**Share of Se replaced by S and the volume per atom of In2CdSe4 (I-4): locating a target value**

We want the volume per atom of In2CdSe4 (I-4) to be 26.1 Å³, within 0.2 Å³. The question is which share of Se replaced by S gives this. Calculations with r2SCAN in VASP answer it. The runs can be done at 0, 25, 50, 75 and 100 %. No other settings are possible.

Start with 0 %. The calculation returns 29.4 Å³. Step 2. The value from the first run is too high. That run used an end setting, so all remaining settings lie on one side of it. We take 25 % next. The result is 28.6 Å³. This is closer, but the target is not yet reached. We go further, to 75 %. There we get 27.0 Å³. Right direction, not far enough. Next is 100 %, which gives 26.2 Å³. This meets the target of 26.1 Å³ within the tolerance. The search took four runs.

We now collect the runs in one table. They appear in the order in which they were made.

```
share replaced (%)  volume per atom (Å³)
0                                   29.4
25                                  28.6
75                                  27.0
100                                 26.2
```